Finding, among crystals of space group I-4, a crystal that meets a required Young's modulus

Among 14 crystals of space group I-4, we look for one whose Young's modulus comes to 99.5 GPa within 4.0 GPa, calculating the Young's modulus with PBEsol in VASP 6.6.1 for one candidate after another. As a starting point, the following table lists the mean nearest-neighbour distance for each candidate, as known from earlier calculations.

```
candidate    mean nearest-neighbour distance (Å)
GaInCu2Te4                                 2.592
GaInCdSiAs4                                2.446
Mg2SiGeAs4                                 2.434
Al2CdTe4                                   2.661
BaSrMo2O8                                  1.920
Ga5AsP4                                    2.362
Li2AlGaTe4                                 2.651
CuAg2PS4                                   2.209
CaMgAlAgS4                                 2.374
CaMo2PbO8                                  1.902
ZrHfTiGeO8                                 1.867
In5AsP4                                    2.554
BAsO4                                      1.513
Al5AsP4                                    2.377
```

Earlier results for crystals of space group I-4 show that those with a larger mean nearest-neighbour distance mostly have a lower Young's modulus. This guides the choice among the candidates.

The first candidate is Li2AlGaTe4, whose Young's modulus comes out as 32.5 GPa.

Being too low, this points towards a smaller mean nearest-neighbour distance. The candidate BaSrMo2O8, with a mean nearest-neighbour distance of 1.920 Å, gives 75.6 GPa.

A straight line through the last two results puts the target at a mean nearest-neighbour distance of about 1.515 Å. Of the candidates left, BAsO4 comes nearest, with 1.513 Å, and it gives 96.7 GPa.

This meets the target 99.5 GPa within the tolerance, and the search among the crystals concludes after three runs.